The aim is a volume per atom of 16.595 Å³ (tolerance 0.200 Å³) for PaRbF6 (Cmme), to be reached by adjusting the pressure. All runs are carried out with the unnamed code at the r2SCAN+D3(BJ) level. Runs are limited to the following settings: 0, 2.5, 5 and 7.5 GPa.

The initial run is carried out at 0 GPa and gives 19.096 Å³. The current value being too high, the next setting is taken on the side indicated by the fact that pressure lowers the volume per atom. At 2.5 GPa, 16.531 Å³ is found. The tolerance is met, and no further runs are needed. In all, two runs were made.